To find which of 13 films with (110) faces reaches an electron affinity of 4.555 eV to within 0.090 eV, candidates were calculated in turn using PBE+D3(BJ) as implemented in GPAW 26.7.0. The atomic positions and cell shapes had been optimized beforehand with PBE.

The table below lists the candidates together with their band gap, taken from earlier calculations.

```
candidate    crystal structure                   film  band gap (eV)
In2AsP(110)              I-42d                  8.6 Å            1.0
SiS2(110)                I-42d                  6.0 Å            2.3
In2SbP(110)                  –  9 Å, P at the surface            0.5
LiCuH2(110)              I-42d                  9.0 Å            1.6
BaS(110)             rock salt                 13.7 Å            1.9
BAs(110)           zinc blende                 15.3 Å            0.4
SiC(110)           zinc blende        7.7 Å, H-capped            2.1
SiGeO4(110)             C222_1                 15.2 Å            4.1
AlSb(110)          zinc blende                 13.2 Å            0.7
InN(110)           zinc blende                 10.7 Å            0.4
HgSe(110)          zinc blende                  8.9 Å            0.6
GaN(110)           zinc blende                  9.6 Å            1.5
CdS(110)           zinc blende                  6.3 Å            1.7
```

The choice was guided by earlier results for films with (110) faces, in which a larger band gap usually accompanied a smaller electron affinity.

For SiGeO4(110), the first crystal calculated, the electron affinity is 4.092 eV.

Since the value falls short of the target, the next candidate is SiS2(110), whose band gap is smaller at 2.3 eV. Its result is 4.482 eV.

Its result meets the target of 4.555 eV within the tolerance, which identifies it as the crystal sought.